A search of crystals of three elements for a given Young's modulus

Which of 11 crystals of three elements reaches a Young's modulus of 36.81 GPa, within 9.00 GPa? Candidates are calculated one after another with PBEsol in VASP.

The candidates and their mean nearest-neighbour distances, from earlier calculations:

| candidate | structure | mean nearest-neighbour distance (Å) |
|---|---|---|
| MgCdSe2 | P3m1 | 2.59 |
| CaCu2Si2 | Fmmm | 2.51 |
| B12AsP | R3m | 1.77 |
| IrCS4 | P2_1/c | 1.89 |
| RbNbO3 | Amm2 | 2.08 |
| CsNa3Cl4 | Pm-3m | 3.08 |
| Al3InN4 | Pm | 1.91 |
| MgCdS2 | I-42d | 2.46 |
| PbIF | P4/nmm | 2.80 |
| Sr3PN | Pm-3m | 2.72 |
| Co2CuAg | P-6m2 | 2.52 |

Earlier results for crystals of three elements mostly pair a larger mean nearest-neighbour distance with a lower Young's modulus. The next candidate is chosen on that basis. First run: MgCdS2, giving 48.18 GPa. CaCu2Si2 follows, chosen for its larger mean nearest-neighbour distance of 2.51 Å. Result: 148.60 GPa. CaCu2Si2 shifted the value the wrong way. Mean nearest-neighbour distance does not account for everything here. To bring the value down, PbIF (mean nearest-neighbour distance 2.80 Å, so larger) is tried: 30.86 GPa. With this result inside the tolerance, this crystal is the answer. The search ends.